Search among crystals of space group P-4m2 for a target band gap

Among 9 crystals of space group P-4m2, one with a band gap of 0.343 eV, within 0.050 eV, was sought. Candidates were calculated one after another with PBE+SOC in VASP 6.6.1. Structure relaxation had been done earlier with PBEsol.

Known values of the mean atomic mass for the candidates were as follows.

| candidate | mean atomic mass (u) |
|---|---|
| YGaN2 | 46.7 |
| GaInN2 | 53.1 |
| MgZnTe2 | 86.2 |
| Al2In4Sb4PN | 87.1 |
| Zr4Hf2Ni3Pt3Ge6 | 106.6 |
| SiGe2Sn | 73.0 |
| GaAlN2 | 31.2 |
| Ca2Sn3Pb3 | 132.2 |
| ZnPbTe2 | 131.9 |

The choice of candidates followed a trend seen in earlier results for crystals of space group P-4m2: where the mean atomic mass was higher, the band gap was mostly smaller. The first calculation, for Al2In4Sb4PN, returned 0.000 eV. Since the value fell short of the target, SiGe2Sn was chosen for its lower mean atomic mass of 73.0 u. Its result was 0.000 eV. The result lay below the target. The next candidate, GaInN2, had a lower mean atomic mass (53.1 u) and gave 0.330 eV. It matched 0.343 eV within the tolerance, which identified it as the crystal looked for. The search took three runs.